The question is which thickness of a film with (11-20) faces gives ZnCdO2 (P3m1) a band gap of 1.120 eV, with a tolerance of 0.020 eV. Runs with PBEsol in VASP 6.6.1 settle it. We can run the calculation only at 5.1, 6.8, 8.4 and 10.1 Å.

At 10.1 Å, the starting point, the calculation yields 0.655 eV.
An extreme setting starts the search, and its result falls short of the target. This leaves candidates on one side only. Among them, 6.8 Å comes next and gives 0.910 eV.
The previous step moves toward the target but stops short of it. A run further on, at 5.1 Å, returns 1.132 eV.
The result is close enough to the target of 1.120 eV, so no further run is needed.